Calculations with PBEsol in Quantum ESPRESSO are used to identify the share of Ca replaced by Li that brings the density of Ca (fcc) to 0.92 g/cm³, within 0.05 g/cm³. Results can be obtained at 0, 25, 50, 75 and 100 %, and at no other settings.

A first calculation is carried out at 25 % and returns 1.46 g/cm³. This value is too high, and a single run does not indicate in which direction to proceed. A second run is therefore made at 50 %, giving 1.28 g/cm³.

The last step went in the right direction but not far enough. The next run is therefore made at 75 %, further along, and gives 0.95 g/cm³. The result is therefore close enough to the target of 0.92 g/cm³, and the search ends after three runs.